Calculations with PET-OMAD-S in UPET locate the share of Ge replaced by C that brings the bulk modulus of Ge (diamond) to 49 GPa, within 20 GPa. The computed data cover only the settings 0, 37.5, 50, 87.5 and 100 %.

A first calculation at 37.5 % yields 132 GPa. The value is too high, and one run does not show which way to go, so 50 % is tried next: 177 GPa.

A linear estimate places the target at about 14 %. The run at the nearest setting, 0 %, yields 63 GPa. As this lies within the tolerance, no further runs are needed. The search took three runs.